The question addressed here is at which biaxial strain in the (100) plane the mean nearest-neighbour distance of Zn5HgTe6 (Cm) reaches 2.652 Å, within 0.002 Å, and it is answered by Stillinger-Weber calculations in LAMMPS. Calculations are available only at -3, -2, -1 and 0 %, so the answer can be given only in terms of these settings.

A first calculation at -3 % gives a value of 2.616 Å. The present value is too low. Given that stretching a crystal usually moves its atoms apart, the appropriate step is towards -2 %, and the run at that setting returned 2.628 Å. From a straight line through the last two results, the target should be reached at about 0.0 %, and the run at the nearest available setting, 0 %, yields 2.652 Å. This falls within the tolerance around the target of 2.652 Å, so the search closes after three runs.